We determine, with optB88-vdW calculations in VASP, the strain along [010] under uniaxial stress that brings the band gap of V2MoO8 (Cmm2) to 1.014 eV within 0.005 eV. All calculations start from structures relaxed with r2SCAN. Calculations are available only at -2.25, -1.5, -0.75 and 0 %.

We start at 0 %, which gives 0.956 eV.
The value from the first run, at the end of the range, is too low. The search therefore continues on the one remaining side with -1.5 %, which yields 1.012 eV.
This run is within the tolerance, and the search concludes after two runs.